# Finding the pressure that gives HfSn3O8 (P2) a desired density

To find out which pressure gives HfSn3O8 (P2) a density of 7.59 g/cm³, within 0.02 g/cm³, we carry out a series of PET-OMat-S calculations in UPET. Calculations are available only at the following settings: 0, 3, 6 and 12 GPa.

We begin at 0 GPa and obtain 7.40 g/cm³. The value so far is too low. Since pressure raises the density, the next setting to try is 6 GPa, which gives 7.64 g/cm³. Since the results at 0 GPa and 6 GPa bracket the target, the next run is at 3 GPa, in between, and it yields 7.52 g/cm³. Between 3 GPa and 6 GPa the result passes through 7.59 g/cm³, but no available setting lies close enough to it. The best we can offer is 6 GPa, which gives 7.64 g/cm³. If the results change linearly between the two settings, the target would be met at about 4.8 GPa.